I search for the pressure that brings the volume per atom of SrTi2PbO6 (P4/mmm) to 11.861 Å³ ± 0.030 Å³, calculating with LAK in VASP. Runs are available at 0, 3, 6, 9 and 12 GPa and at no other settings.

I start at 0 GPa and obtain 12.391 Å³. The value so far is too high. Since pressure lowers the volume per atom, I moved to 3 GPa, which gives 12.198 Å³. The linear estimate from the last two runs is about 8.2 GPa. I run the closest setting, 9 GPa, and get 11.851 Å³. The value is close enough to 11.861 Å³, so I end the search after three runs.